Among 10 crystals of space group R3m, a crystal with a cohesive energy of 4.19 eV/atom, within 0.07 eV/atom, is sought. Candidates are calculated one after the other with RPA@HF in VASP 6.6.1. Relaxation of the crystal structures was carried out earlier with r2SCAN.

Each candidate is listed below with its mean atomic mass, which was known beforehand.

<table>
<tr><th>candidate</th><th>mean atomic mass (u)</th></tr>
<tr><td>AlSbO3</td><td>39.3</td></tr>
<tr><td>ZnAlPSe</td><td>50.6</td></tr>
<tr><td>ZnAlSbSe</td><td>73.3</td></tr>
<tr><td>AgCSN</td><td>41.5</td></tr>
<tr><td>AlN</td><td>20.5</td></tr>
<tr><td>AuCSN</td><td>63.8</td></tr>
<tr><td>LiCSN</td><td>16.3</td></tr>
<tr><td>LiAlO2</td><td>16.5</td></tr>
<tr><td>CuCSN</td><td>30.4</td></tr>
<tr><td>LiGaO2</td><td>27.2</td></tr>
</table>

Among crystals of space group R3m, a higher mean atomic mass has mostly been found together with a lower cohesive energy in earlier results. The choice of the next candidate is guided by this.

A first calculation was made for LiAlO2, giving 5.08 eV/atom. Since the result was too high, AgCSN was chosen next for its higher mean atomic mass of 41.5 u. A value of 3.86 eV/atom was obtained. A straight line through the last two results puts the target at a mean atomic mass of about 34.7 u. Of the remaining candidates, CuCSN comes nearest (30.4 u), and it gave 4.07 eV/atom. According to a straight line through the last two results, a mean atomic mass of about 24.1 u is needed. The nearest remaining candidate, LiGaO2 (27.2 u), gave 4.18 eV/atom. The result matches the target, 4.19 eV/atom, and this crystal is accepted. The search is completed after four runs.